Which biaxial strain in the (0001) plane brings ZnSe (R3m) to the wanted volume per atom

At which biaxial strain in the (0001) plane does ZnSe (R3m) reach a volume per atom of 22.904 Å³, within 0.020 Å³? I worked this out with Stillinger-Weber calculations in LAMMPS. Keep in mind that the calculations can only be done at 0, +0.5, +1 and +1.5 %.

Starting at 0 %, the calculation gave 22.773 Å³. With the current value too low, and given that stretching a crystal usually gives it more volume, the sensible next step was +0.5 %. It produced 22.908 Å³. With that, the target of 22.904 Å³ is met within the tolerance, and the search is done.